The question: at which biaxial strain in the (0001) plane does the mean nearest-neighbour distance of HfSiC2 (P6_3mc) reach 1.972 Å, within 0.001 Å? Calculations with PBE in VASP answer it. Only the settings -0.8, 0, +0.8 and +1.6 % are open to us.

The first run, at 0 %, gives 1.976 Å. So far the value is too high. We know that stretching a crystal usually moves its atoms apart. The search therefore moves to -0.8 %. The result is 1.972 Å. This falls within the tolerance. No further runs are needed.